The task is to find, among 8 crystals of two elements, a crystal whose minimum direct gap is 1.74 eV. A deviation of 0.40 eV is allowed. The calculations use evGW0@PBEsol in VASP 6.6.1, one crystal after another. All structures were first relaxed. This was done with r2SCAN+rVV10. The table lists the known mean atomic mass of each candidate.

```
candidate	structure	mean atomic mass (u)
GeH4	C2/c	15
CO2	Pa-3	15
MoSe2	P6_3/mmc	85
CO2	Pbcn	15
MoS2	P6_3/mmc	53
MoTe2	P6_3/mmc	117
GeH4	P2_12_12_1	15
Se2C	Pa-3	57
```

Among crystals of two elements, a higher mean atomic mass mostly goes with a smaller minimum direct gap. This is known from earlier results, and it guides our choice. The first candidate is MoS2. Its minimum direct gap comes out as 2.23 eV. The value is above the target. The next candidate should have a higher mean atomic mass. We take MoSe2, whose mean atomic mass is 85 u. The result is 1.92 eV. So this is the crystal we wanted. The search took two runs.